# Picking a candidate from crystals that contain nickel with a given net spin moment per atom

Out of 13 crystals that contain nickel, the goal is one with a net spin moment per atom of 0.47 μB, within 0.05 μB. Candidates are calculated one after another with PBE in VASP 6.6.1.

Here are the volumes per atom of the candidates, taken from calculations done before:

```
candidate           volume per atom (Å³)
Hf4NiIr (F-43m)                    18.77
Ni2Cu5 (R-3m)                      11.60
NiPdPt2 (Pmmm)                     14.49
Ca2Mn3Ni9As7 (P-6)                 14.25
AlNiBi2O6 (P4/mmm)                 11.05
Ba2CrNiO6 (P4/mmm)                 13.08
BeNiO2 (P3m1)                       8.75
Mn3Ni3Ge2 (Amm2)                   11.96
Fe2NiPt (P3m1)                     12.96
Nb9GaNi4 (I4/mcm)                  15.87
Mn6NiGe4 (R-3m)                    13.46
V2Ni2Pb (Pmc2_1)                   14.80
Ta5NiSb9 (P4/n)                    21.25
```

Earlier results for crystals that contain nickel show that those with a larger volume per atom mostly have a smaller net spin moment per atom. That is a useful guide when choosing the next candidate. Starting with AlNiBi2O6, the result is 0.02 μB. That is too low, so the next candidate should have a smaller volume per atom: BeNiO2, with 8.75 Å³. It gives 0.50 μB. So this crystal is the one, found after two runs.